The candidates are 14 crystals that contain germanium. The goal is a band gap of 1.1 eV, within 0.2 eV. We calculate the band gap of one candidate after another, with GLLB-SC in GPAW. The crystal structures were relaxed beforehand with a different method, r2SCAN.

The mean atomic mass of each candidate is already known:

```
candidate   structure  mean atomic mass (u)
SiGe3O8            P2                  31.2
Ba2GeSe2S2     P2_1/m                  81.3
Si3Ge3N8           C2                  29.6
Mg2SiGeO6          Cm                  24.5
Hf5GeN8          R-3m                  76.9
GeO2         P4_12_12                  34.9
Si3Ge4Sn         Pmm2                  61.7
Si4Ge5Sn          I-4                  59.4
Zn2GeSnN4          Pc                  47.3
Si11GeN16          P1                  21.6
Si4GePbN8          Pm                  36.0
MgGe2SnN4          Cm                  43.0
SiGe5           I-4m2                  65.2
Si4GeSn        C222_1                  50.6
```

Earlier results for crystals that contain germanium show that a higher mean atomic mass mostly goes with a smaller band gap. We use this to choose. First candidate: Si3Ge4Sn. Result: 0.5 eV. The value is too low. A lower mean atomic mass should help, so we try Si4Ge5Sn (59.4 u). It gives 1.0 eV. This crystal fits. The search stops here.